Which biaxial strain in the (0001) plane gives SiC (R3m) a volume per atom of 10.36 Å³, within 0.03 Å³? Runs with PBEsol in VASP 6.6.1 settle this. Calculations can only be run at the following settings: -1.2, 0, +1.2 and +2.4 %.

A first calculation at -1.2 % yields 10.13 Å³. The current result is too low. Given that stretching a crystal usually gives it more volume, +1.2 % is the sensible next choice, and it yields 10.57 Å³.

Linearly, the target would lie at about +0.1 %. The closest setting available is 0 %. It gives 10.35 Å³. This is within the tolerance of the target, so the search ends here.